Adjusting the strain along [100] under uniaxial stress to set the band gap of Si3GeO8 (P2/m)

We sought the strain along [100] under uniaxial stress at which the band gap of Si3GeO8 (P2/m) reaches 4.008 eV, within 0.007 eV, using PBEsol calculations in Quantum ESPRESSO 7.5. Runs can be carried out only at -2.4, -1.6, -0.8 and 0 %, with no intermediate settings.

Starting at -0.8 %, we obtain 3.900 eV. As the value falls short of the target and one run alone gives no indication of direction, we tried 0 % next and obtained 3.860 eV.

According to a linear estimate from the last two runs, the target is reached at about -2.96 %. At -2.4 %, the closest available setting, we find 4.005 eV. This agrees with the target of 4.008 eV within the tolerance, and the search therefore ends here.

A full record of these runs, arranged in the order in which they were performed, is given in the table that follows.

\begin{tabular}{lr}
\hline
strain (\%) & band gap (eV) \\
\hline
-0.8 & 3.900 \\
0 & 3.860 \\
-2.4 & 4.005 \\
\hline
\end{tabular}